### A crystal with a given Debye temperature among crystals of space group Pmn2_1

Which of 12 crystals of space group Pmn2_1 has a Debye temperature of 471.07 K, within 10.00 K? The Debye temperature is calculated with PET-OMat-S in UPET 0.3.1, one candidate at a time. Table: mean nearest-neighbour distance for each candidate, taken from earlier calculations.

| candidate | mean nearest-neighbour distance (Å) |
|---|---|
| CuAgAs2S2 | 2.32 |
| CoPdGe2 | 2.42 |
| Li2MnAlO4 | 1.83 |
| ZrRuSi2 | 2.55 |
| AuPdGe2 | 2.58 |
| ZrNiSi2 | 2.46 |
| Ta2NbCrP4 | 2.46 |
| FeTeS | 2.37 |
| Ti2Ag2SiGe | 2.55 |
| ZrPdSi2 | 2.59 |
| HfTiN | 2.15 |
| ZrPtSi2 | 2.59 |

Earlier results for crystals of space group Pmn2_1 show that those with a larger mean nearest-neighbour distance mostly have a lower Debye temperature. This guides the choice of the next candidate.

The first candidate is FeTeS, with a Debye temperature of 424.69 K.

The value falls short of the target. A crystal with a smaller mean nearest-neighbour distance is next, CuAgAs2S2 with 2.32 Å, and it gives 227.52 K.

The step to CuAgAs2S2 went the wrong way, contrary to the rule of thumb. The mean nearest-neighbour distance is only part of the picture. To bring the value up we choose a smaller mean nearest-neighbour distance: Li2MnAlO4 has 1.83 Å and gives 557.50 K.

This is too high, so the next candidate has a larger mean nearest-neighbour distance: HfTiN, at 2.15 Å. It gives 466.78 K.

That meets the tolerance. The search ends here after four runs.